Finding the thickness of a film with (11-20) faces that gives MgZn3Se2S2 (P3m1) the wanted mean nearest-neighbour distance

To find the thickness of a film with (11-20) faces that brings the mean nearest-neighbour distance of MgZn3Se2S2 (P3m1) to 2.3410 Å, within a tolerance of 0.0020 Å, a sequence of MACE-MPA-0 calculations was run with MACE. Because runs can be performed only at 4, 6, 8 and 10 Å, the discussion that follows is confined to these settings.

At 8 Å, the initial calculation yields 2.3735 Å. Being too high, the value calls for a second run to find the direction, and at 6 Å this yields 2.3714 Å. Moving in the right direction without yet reaching the target, the search proceeds to 4 Å, where the result is 2.3396 Å. As this result falls within the tolerance around the target of 2.3410 Å, the search stopped at this point.